The question here is at which strain along a shortest lattice vector under uniaxial stress the mean nearest-neighbour distance of MoTe2 (single layer) comes to 2.6884 Å, to within 0.0006 Å. Calculations with PBEsol in GPAW 26.7.0 are used to find it. Only the following settings can be computed: 0, +1.2, +2.4 and +4.8 %.

We begin at 0 %, which gives 2.7005 Å. Too high at the first, end-of-range setting. That leaves settings on one side only. The next, +2.4 %, gives 2.6949 Å. By a linear estimate through the last two runs, the target lies near +5.2 %. The run at +4.8 %, the nearest available setting, gives 2.6888 Å. This value is close enough to the target, so the search is finished.